Searching crystals that contain aluminium for a target minimum direct gap

We calculate the minimum direct gap of 11 crystals that contain aluminium one by one with r2SCAN+D3(BJ) in GPAW 26.7.0 until one reaches 0.615 eV within 0.060 eV. A relaxation with r2SCAN provides the crystal structures used here. The mean atomic mass of each candidate is already known and appears in the following table.

```json
[
  {"candidate": "Al3As2P", "structure": "I-4m2", "mean atomic mass (u)": 43.63},
  {"candidate": "AlGa4As5", "structure": "Cm", "mean atomic mass (u)": 68.05},
  {"candidate": "AlGaInP3", "structure": "Cm", "mean atomic mass (u)": 50.74},
  {"candidate": "Al5As3P2", "structure": "Imm2", "mean atomic mass (u)": 42.16},
  {"candidate": "AlGaIn2Sb4", "structure": "Cm", "mean atomic mass (u)": 101.67},
  {"candidate": "Al4As3P", "structure": "Pmm2", "mean atomic mass (u)": 45.46},
  {"candidate": "Al2InSbAs2", "structure": "Imm2", "mean atomic mass (u)": 73.40},
  {"candidate": "Al2CO", "structure": "P-4m2", "mean atomic mass (u)": 20.49},
  {"candidate": "AlSb", "structure": "zinc blende", "mean atomic mass (u)": 74.37},
  {"candidate": "AlN", "structure": "rock salt", "mean atomic mass (u)": 20.49},
  {"candidate": "Al2SbAs", "structure": "R3m", "mean atomic mass (u)": 62.66}
]
```

Earlier results establish a rule that holds for crystals that contain aluminium: as the mean atomic mass rises, the minimum direct gap mostly falls. This rule steers the search.

The search starts at AlGaInP3, whose minimum direct gap is 2.029 eV. The value exceeds the target, so we move to AlSb, whose mean atomic mass of 74.37 u is higher. It gives 2.021 eV. This is too high, so we turn to a crystal with a higher mean atomic mass: AlGaIn2Sb4, with 101.67 u, which gives 0.380 eV. After three runs, the search ends without a match. The results so far and the rule that guides the search place the wanted crystal at a mean atomic mass between 74.37 u and 101.67 u, yet none of the untried candidates falls in this range. The closest result is that of AlGaIn2Sb4, at 0.380 eV.